Among 13 crystals that contain tantalum, one is sought whose effective electron mass equals 1.21 mₑ to within 0.04 mₑ. Calculations with r2SCAN+rVV10 in VASP are made for a single candidate at a time. Each structure had already been relaxed with PBEsol, and these calculations were performed on the resulting geometries.

Earlier calculations give the following values of minimum direct gap for the candidates.

\begin{tabular}{lr}
\hline
candidate & minimum direct gap (eV) \\
\hline
Lu3TaO7 (C222\_1) & 3.85 \\
ScTaPb2O6 (Pmm2) & 3.20 \\
Ba2ScTaO6 (Pmm2) & 1.66 \\
ScTaGe2O6 (Pmm2) & 2.49 \\
KLiTa2O6 (Pmm2) & 2.76 \\
Cs2TaNbO6 (P4/mmm) & 1.72 \\
TaAl3O7 (C222\_1) & 3.49 \\
YTaO4 (I4\_1/a) & 5.13 \\
RbLiTa2O6 (Pmm2) & 2.75 \\
TaInGe2O6 (P4/mmm) & 1.93 \\
LuTaO4 (I4\_1/amd) & 4.85 \\
NaLiTa2O6 (Pmm2) & 2.80 \\
Y3TaO7 (C222\_1) & 4.26 \\
\hline
\end{tabular}

For crystals that contain tantalum, previous results indicate that the effective electron mass is mostly larger where the minimum direct gap is larger, and the search makes use of this.

KLiTa2O6 is taken first, and its effective electron mass is 0.49 mₑ. The result lies below the target. The next choice, Y3TaO7, has a larger minimum direct gap of 4.26 eV and gives 1.18 mₑ. This meets the target of 1.21 mₑ to within tolerance, and the search among the crystals ends.